For Na4TeO5 (P-1), the band gap depends on the biaxial strain in the (001) plane. Runs with PBEsol in VASP 6.6.1 find the biaxial strain in the (001) plane that gives 1.965 eV, within 0.007 eV. The choice of setting is limited to 0, +1.2, +2.4 and +3.6 %.

The search starts at 0 %. The result is 2.102 eV. The first run used a setting at one end of the range. Its value was too high. Only settings on one side remain. The next run uses +1.2 %. It gives 2.056 eV.

From the last two runs, a straight line puts the target at about +3.6 %. At +3.6 %, the closest setting, the run gives 1.968 eV. The result is close enough to the target. No further run is needed.